Which pressure gives Sr3Hf2SnO9 (P4/mmm) a minimum direct gap of 4.98 eV, within 0.02 eV? Runs with LAK in VASP are used to find it. The structures used here come from an earlier relaxation with r2SCAN. Runs are available only at 0, 2.5, 5 and 7.5 GPa.

Starting at 5 GPa, the calculation gives 4.83 eV. The value is below the target. The direction is not yet known. A second run at 0 GPa gives 4.50 eV. A straight line through the last two runs reaches the target at about 7.3 GPa. The nearest available setting is 7.5 GPa. It gives 4.99 eV. The target of 4.98 eV is reached within the tolerance. The search ends here after three runs.